**Finding the strain along [11-20] under uniaxial stress that gives ScAlO3 (R3c) a target volume per atom**

We look for the strain along [11-20] under uniaxial stress at which ScAlO3 (R3c) has a volume per atom of 10.171 Å³, within 0.008 Å³, using MACE-MPA-0 calculations in MACE 0.3.16. Calculations are available only at the following settings: 0, +1.2, +2.4 and +3.6 %.

A first calculation at 0 % yields 10.020 Å³. So far the result is too low. It is known that stretching a crystal usually gives it more volume. The search therefore continues with +2.4 % and obtains 10.118 Å³. A straight line through the last two runs reaches the target at about +3.7 %. The nearest available setting is +3.6 %, which gives 10.170 Å³. The result is close enough to the target of 10.171 Å³, and the search stops here.

The runs described above are gathered here, with the earliest first.

```
strain (%)	volume per atom (Å³)
0	10.020
2.4	10.118
3.6	10.170
```